So we have 11 crystals of space group C2/m to pick from. Target density of states near the Fermi level: 0.416 states/eV per atom, tolerance 0.010 states/eV per atom. Calculations are rev-vdW-DF2 in Quantum ESPRESSO, one crystal at a time. Here's the mean atomic mass of each candidate. That part is known already.

```
candidate  mean atomic mass (u)
RuSe4                      83.4
PtMoS4                     69.9
Zn2TeSe                    84.3
NbSnS4                     56.6
NbTe2                     116.0
Ga4Te3Se3                  89.9
PtSbSe3                   110.8
CoAuSb4                   123.8
CoAuBi4                   182.0
CoAuAs4                    92.6
AgAuS2                     92.2
```

In crystals of space group C2/m, earlier results link the two. A higher mean atomic mass mostly means a higher density of states near the Fermi level. We let that steer the choice.

For CoAuAs4, the density of states near the Fermi level is 0.530 states/eV per atom. That's our starting point. That's above the target. We go for a lower mean atomic mass: PtMoS4, with 69.9 u. Result: 0.532 states/eV per atom. That's the wrong way for PtMoS4, even though the rule of thumb said otherwise. So the mean atomic mass isn't everything. The search goes on. A result above the target calls for a crystal with a lower mean atomic mass. The next candidate, NbSnS4 (56.6 u), gives 0.413 states/eV per atom. This crystal fits. The search ends here.